Here 12 crystals of four elements are searched for a band gap of 0.997 eV, within 0.100 eV. HSE03 runs in VASP 6.6.1 take them one after another. Geometries were taken from PBE relaxations done before these calculations. Each candidate comes with a known mean atomic mass, as follows:

```
candidate    structure  mean atomic mass (u)
Zn3Cd3Te2C2       Cmm2                  81.3
V4AgBiO12          P-1                  39.6
SrMoGeO6          P312                  39.1
Y2HfGeO7            Cm                  49.2
Al3GaSb2As2       Fmm2                  68.0
Cs2GePbCl6      P4/mmm                  75.8
Ba2ZrTiO6         P4mm                  51.0
ZnCdTeSe          P3m1                  96.1
BaZnAsF         P4/nmm                  74.2
YGa2InO6            R3                  43.9
YAl4BN6           P3m1                  24.3
Al3SbAsP          Imm2                  51.4
```

Among crystals of four elements, those with a higher mean atomic mass mostly have a smaller band gap, according to earlier results. The choice follows that.

A first run on Y2HfGeO7 returns a band gap of 5.611 eV. Above target, so ZnCdTeSe is chosen for its higher mean atomic mass of 96.1 u. It yields 0.545 eV. Too low. A crystal with a lower mean atomic mass comes next: Zn3Cd3Te2C2, at 81.3 u. It gives 0.000 eV. Against the tendency, Zn3Cd3Te2C2 landed further from the target. Clearly mean atomic mass alone does not decide. To bring the value up, the next candidate has a lower mean atomic mass: Al3GaSb2As2 (68.0 u). It returns 1.016 eV. With this result, the crystal sought is identified.